The lattice parameter a of Ba2SnPbO6 (P4/mmm) is to be brought to 4.240 Å, within 0.005 Å, by choosing the pressure. Calculations use MACE-MPA-0 in MACE. Only the settings 0, 2.5, 5 and 10 GPa are available for calculation.

The first run, at 0 GPa, gives 4.266 Å. The search has so far given a value that is too high. We used the fact that pressure usually shortens the lattice parameters to choose the next setting. That setting is 5 GPa. The result is 4.211 Å. A straight line through the last two runs reaches the target at about 2.4 GPa. The nearest available setting is 2.5 GPa, which gives 4.237 Å. At 2.5 GPa, the result of 4.237 Å meets the target. This required three runs.